For Au (fcc), we seek the biaxial strain in the (001) plane at which the in-plane stress comes to -0.8 GPa within 0.1 GPa, using EAM calculations in LAMMPS 22 Jul 2025. Calculations are available only at -1, -0.5, +0.5 and +1 %, so the answer must be chosen from these settings.

Starting at +0.5 % gives 0.3 GPa. The value so far is too high. Since more stretching needs more tensile stress, the next run uses -1 %, which gives -0.8 GPa. This agrees with the target of -0.8 GPa within the tolerance, so the search ends after two runs.